Among crystals of space group P3m1, a crystal with a given density

Among 12 crystals of space group P3m1, the aim is to find one with a density of 5.82 g/cm³, within 0.40 g/cm³, by calculating the density with r2SCAN in VASP for one candidate after another.

Listed below is the mean atomic mass of every candidate, which is known in advance.

| candidate | mean atomic mass (u) |
|---|---|
| Zn3Pb3Te5Se | 128 |
| TaWMo2C4 | 76 |
| B3SbAs2 | 51 |
| AlGaInAs3 | 73 |
| TiNb3Mo2C3 | 62 |
| NiAuSn2 | 123 |
| Hg3TeSe2 | 148 |
| MgZn7Se2S6 | 52 |
| AgPtRu2 | 126 |
| ZrTi3Re8 | 144 |
| Hg6TeSeS4 | 128 |
| In3BN4 | 51 |

Among crystals of space group P3m1, a higher mean atomic mass has mostly gone with a higher density in earlier results, and this guides the search. First comes ZrTi3Re8, with a density of 14.53 g/cm³. Too high a result calls for a lower mean atomic mass, and B3SbAs2, with 51 u, gives 5.54 g/cm³. Since this is within the tolerance of the target value, this crystal is the one that was looked for, found after two runs.